Runs with PBEsol in the unnamed code were used to locate the pressure at which the density of LaCu2 (P6/mmm) equals 8.33 g/cm³ to within 0.04 g/cm³. Runs are restricted to the following settings: 0, 2.5, 5, 7.5 and 10 GPa.

The first run, at 0 GPa, gives 7.45 g/cm³. So far the value is too low. The next setting follows from the fact that pressure raises the density, which points to 5 GPa. Its result is 7.92 g/cm³. A straight line through the last two runs reaches the target at about 9.4 GPa. The nearest available setting is 10 GPa, which gives 8.33 g/cm³. The value is acceptably close to 8.33 g/cm³, so no further runs are needed.